## Searching titanium-doped crystals that contain carbon for a given change in volume per atom

Which of the 15 titanium-doped crystals that contain carbon has a change in volume per atom of -0.40 %, give or take 0.09 %? I checked one candidate at a time with PET-OMat-S calculations in UPET 0.3.1.

From calculations done before, the distance to the site's neighbours of each candidate is as follows:

```
candidate  crystal structure                                                                defect  mean distance to neighbours (Å)
VC                 rock salt                                            Ti-doped, cell of 32 atoms                            2.109
HfNbC2                  Pmmm   Ti-doped, +0.8% biaxial strain in the (100) plane, cell of 32 atoms                            2.251
TaNb3CN3                P4mm                                            Ti-doped, cell of 32 atoms                            2.210
TaNb2C3                P-3m1                                            Ti-doped, cell of 24 atoms                            2.220
Zr5Ga2C3                R-3m                                            Ti-doped, cell of 30 atoms                            2.329
Zr4WC5                  R-3m                                            Ti-doped, cell of 40 atoms                            2.257
Sc2BC2                I4/mmm                                            Ti-doped, cell of 25 atoms                            2.235
ZrHfC                 Pmn2_1                                            Ti-doped, cell of 24 atoms                            2.193
TaSiC2                  P3m1  Ti-doped, +1.5% biaxial strain in the (0001) plane, cell of 32 atoms                            2.072
Zr2TaC2N              I4/mmm                                            Ti-doped, cell of 30 atoms                            2.255
W2C                    P-31m                                            Ti-doped, cell of 27 atoms                            2.122
ZrHfCN                   R3m                                            Ti-doped, cell of 28 atoms                            2.278
HfNbW2C3                 R3m                                            Ti-doped, cell of 28 atoms                            2.148
ZrHfC2                P4/mmm                                            Ti-doped, cell of 32 atoms                            2.280
Nb2Cr2CN                P4mm                                            Ti-doped, cell of 24 atoms                            2.082
```

To choose, I relied on what earlier results show for titanium-doped crystals that contain carbon: where the distance to the site's neighbours is larger, the change in volume per atom is mostly smaller. Starting with Ti-doped Sc2BC2, I got a change in volume per atom of -2.06 %. Too low, so I picked Ti-doped Nb2Cr2CN, whose distance to the site's neighbours of 2.082 Å is smaller. Its result was 1.55 %. A straight line through the last two results puts the target at a distance to the site's neighbours of about 2.165 Å. Of the candidates left, Ti-doped HfNbW2C3 comes nearest (2.148 Å), and it gave -0.34 %. That puts it within the tolerance, so I stopped the search with this crystal.